Which of 9 crystals of space group R3m that contain nitrogen has a longitudinal speed of sound of 13.27 km/s, within 0.10 km/s? We calculate the longitudinal speed of sound one candidate at a time with SevenNet-0 in SevenNet 0.13.0. The mean atomic mass is already known for every candidate and is listed in the table below.

| candidate | mean atomic mass (u) |
|---|---|
| Al5SbP2N2 | 34.66 |
| TiMoCN | 42.46 |
| ZrHf2N2 | 95.24 |
| AlB4N5 | 14.03 |
| TiNb3CN3 | 47.58 |
| ZrMoCN | 53.30 |
| AlB4Sb4N | 57.13 |
| ZrHf2TiN4 | 69.01 |
| YSc2Al2N5 | 30.28 |

For crystals of space group R3m that contain nitrogen, earlier results indicate that the longitudinal speed of sound is mostly lower where the mean atomic mass is higher, and the search made use of this. For the first candidate, ZrHf2TiN4, the calculation gives 6.35 km/s. With the result too low, the search moves to AlB4N5, whose mean atomic mass of 14.03 u is lower, and obtains 13.23 km/s. That places it within the tolerance, and the search concludes after two runs.